At what strain along [100] under uniaxial stress would the band gap of ScGaO3 (C2/m) reach 3.446 eV, within 0.007 eV? Calculations with PBEsol in ABINIT 10.8.3 were used to find out. Only a fixed set of settings was available for the simulations: -3, -2, -1 and 0 %.

The first run, at 0 %, gave 3.430 eV. Since the first run, at one end of the settings, had landed too low, the remaining candidates all lay on one side of it. The calculation at -2 % followed and returned 3.497 eV.

Since -2 % and 0 % bracketed the target, -1 % was tried next and gave 3.465 eV. In the end the target of 3.446 eV was bracketed but not met. The results for the neighbouring settings -1 % and 0 % both fell outside the tolerance, with 0 % nearer at 3.430 eV. Joining them with a straight line gave an estimate of about -0.5 % for the point where the target would be reached.

The table below lists every run described above, in the order in which it was made.

| strain (%) | band gap (eV) |
|---|---|
| 0 | 3.430 |
| -2 | 3.497 |
| -1 | 3.465 |